For MgGeN2 (R3m), the band gap is to reach 0.53 eV, within 0.02 eV. The biaxial strain in the (0001) plane needed for this is found with r2SCAN calculations in VASP 6.6.1. The available runs are limited to -1.6, -0.8, 0, +0.8 and +1.6 %.

At 0 %, the first run gives 0.61 eV.

This is above the target. A second run, at +0.8 %, is needed to find the direction. It gives 0.53 eV. The result is close enough to the target. The search took two runs.